**Picking one of the crystals of three elements by its Debye temperature**

Which of these 12 crystals of three elements has a Debye temperature of 540.4 K, within 10.0 K? To find out, I calculate the Debye temperature for one candidate at a time with PET-OMat-S in UPET. We already have the volume per atom of each candidate from earlier calculations. I have listed them here:

| candidate | structure | volume per atom (Å³) |
|---|---|---|
| Nb2CoNi | Pmmm | 14.286 |
| Li4VO4 | I-4 | 12.829 |
| Al4Co3Rh | Im-3m | 12.152 |
| ThAsTe | P4/nmm | 27.591 |
| Ti2Mo2C3 | R3m | 11.429 |
| Co2Ni2Ag | R-3m | 12.317 |
| AlGeP | P3m1 | 21.855 |
| Si5GeSn2 | Cmm2 | 24.238 |
| K2SiF6 | Fm-3m | 15.649 |
| NbV2C | Cmcm | 12.035 |
| HfPdBi | I4mm | 22.131 |
| W4Mo3N7 | P3m1 | 10.290 |

For crystals of three elements, earlier results suggest that the volume per atom and the Debye temperature mostly move in opposite directions: a larger volume per atom tends to mean a lower Debye temperature. I chose the candidates with this in mind.

The first calculation, for NbV2C, gave 633.8 K.

That is too high, so the next candidate has a larger volume per atom: K2SiF6, with 15.649 Å³. It gave 243.2 K.

The linear estimate from the last two results is a volume per atom of about 12.899 Å³. The remaining candidate nearest to that is Li4VO4, at 12.829 Å³, and it gave 451.3 K.

The value is too low, so the next choice was Al4Co3Rh, whose volume per atom is smaller at 12.152 Å³. It came out at 537.0 K.

That matches the target of 540.4 K within the tolerance, so this is the crystal I was looking for. It took four runs to find it.